**Tuning the band gap of ZnAlGaO4 (Imma) by biaxial strain in the (100) plane**

Goal: find the biaxial strain in the (100) plane at which the band gap of ZnAlGaO4 (Imma) reaches 3.4 eV, within 0.1 eV. Calculated with r2SCAN in VASP 6.6.1. We can compute at 0, +1.5, +3 and +4.5 % and at no other settings.

First run at 0 %: 3.9 eV. The first run used the setting at one end of the range. Its value was too high. Only settings on one side are left, so +3 % is next. It gives 3.4 eV. The result is within the tolerance. The search is finished after two runs.